Worked example: finding the biaxial strain in the (110) plane at which Lu3InC (Pm-3m) reaches a chosen mean nearest-neighbour distance

Here is a search problem. For Lu3InC (Pm-3m), at which biaxial strain in the (110) plane does the mean nearest-neighbour distance come to 2.626 Å within 0.001 Å? The runs use BLYP in SIESTA 5.4.2. Only the settings -0.8, 0, +0.8 and +1.6 % are open to us, so we work with these.

The first run, at +0.8 %, gives 2.620 Å. So far the result is too low. Here it helps that stretching a crystal usually moves its atoms apart. Following that, we move to +1.6 %, which gives 2.626 Å. We are done. At +1.6 % the result is 2.626 Å, close enough to the target of 2.626 Å, after two runs in total.